Determination of the biaxial strain in the (0001) plane that sets the volume per atom of Al2O3 (R-3c)

Target: a volume per atom of 8.446 Å³ for Al2O3 (R-3c), within 0.020 Å³. Variable: biaxial strain in the (0001) plane. Method: SevenNet-0 in SevenNet. The settings at which a run can be performed are -3.6, -2.4, -1.2 and 0 %, and no intermediate values are available.

Run 1 is made at -1.2 %. Result: 8.606 Å³. The current value is too high. Since stretching a crystal usually gives it more volume, the next run moves to -3.6 %, which gives 8.312 Å³. A straight line through the last two runs reaches the target at about -2.5 %. The nearest available setting is -2.4 %, which gives 8.458 Å³. That lies within the tolerance, so no further run is needed. Total: three runs.